For TaN (WC type), the task is to tune the pressure until the density is 14.80 g/cm³, within 0.02 g/cm³. Each setting is calculated with PBE in VASP. The available settings are 0, 3, 6 and 12 GPa, and any answer must come from this list.

The first run, at 3 GPa, gives 14.93 g/cm³.

Our current value was too high. Physics helps here: pressure raises the density. That fixes the side of the next setting, 0 GPa, and the run there gave 14.80 g/cm³. This result is inside the tolerance, so the search is complete.